## Screening crystals with the hcp structure by longitudinal speed of sound

The task is to find which of 8 crystals with the hcp structure has a longitudinal speed of sound of 13.804 km/s, within 0.100 km/s. The longitudinal speed of sound is calculated for one candidate at a time, with PBE in SIESTA.

Each candidate already has a calculated volume per atom. The values are as follows.

```
candidate  volume per atom (Å³)
Cd                       21.946
Li                       20.082
Be                        7.815
Ir                       14.604
Ru                       13.816
Au                       18.291
Na                       36.821
Al                       16.580
```

Among crystals with the hcp structure, a larger volume per atom mostly goes with a lower longitudinal speed of sound. Earlier results show this. The choice of candidate follows from it.

1. The opening candidate is Au, with a result of 3.189 km/s.
2. Too low. The next pick is Be, whose volume per atom is smaller, at 7.815 Å³. The result is 13.817 km/s.

With 13.817 km/s, Be is close enough to 13.804 km/s. The search ends here.